Which of 17 crystals of four elements has a minimum direct gap of 2.25 eV, within 0.08 eV? We answer this by calculating the minimum direct gap of one candidate after another with HSE06 in VASP 6.6.1. Prior to these calculations, the structures were relaxed with PBE+D3(BJ). The mean atomic mass, known beforehand for all candidates, is given in the table below.

```
candidate          mean atomic mass (u)
W3MoTe3Se5 (Pm)                     119
Hf2TiSnS8 (P2/m)                     65
Bi2Sb2Te3Se3 (Pm)                   128
ZnPbTeSe (R3m)                      120
W3MoTe2Se6 (P3m1)                   115
GaIn3Se3S (P3m1)                     85
SrPbPI (Pmm2)                       113
WMoSeS3 (Pm)                         76
BiSb3Te3Se3 (Cm)                    119
LiInPCl (R3m)                        47
NbIBrO (C2)                          79
SbAsTe2Se (Cm)                      106
MgZnH4O4 (C2/m)                      16
Al3B3PN5 (P3m1)                      18
Mo3SnSe3S5 (P3m1)                    67
ZrSn2Se2S4 (P3m1)                    68
WMoSe2S2 (P3m1)                      84
```

Among crystals of four elements, a higher mean atomic mass mostly goes with a smaller minimum direct gap, according to earlier results. The search uses this trend.

As the first candidate, Bi2Sb2Te3Se3 has a minimum direct gap of 0.44 eV. The value is too low. We therefore turn to WMoSeS3, whose mean atomic mass is lower at 76 u, and obtain 1.91 eV. From the last two results, a linear estimate suggests a mean atomic mass of about 64 u. Among the remaining crystals, Hf2TiSnS8 (65 u) is closest, and its value is 1.36 eV. Against the rule of thumb, Hf2TiSnS8 leads away from the target, indicating that the mean atomic mass alone does not decide the result. We continue the search. Since the result falls short of the target, the next candidate has a lower mean atomic mass. This is LiInPCl (47 u), which gives 2.29 eV. With a result matching 2.25 eV, this crystal is the one sought, identified after four runs.